Calculations with GFN1-xTB, performed in tblite, are used to locate the biaxial strain in the (001) plane at which TiN (rock salt) has a maximum zone-centre phonon frequency without LO shift of 327.08 cm⁻¹, within 7.00 cm⁻¹. Calculations are available only at the following settings: -4.5, -3, -1.5 and 0 %.

A first calculation at 0 % yields 282.98 cm⁻¹. The search began at the very edge of the available settings, and that first result fell short. The next step was therefore -1.5 %, and it produced 322.73 cm⁻¹. The value is acceptably close to 327.08 cm⁻¹, and no further runs are required.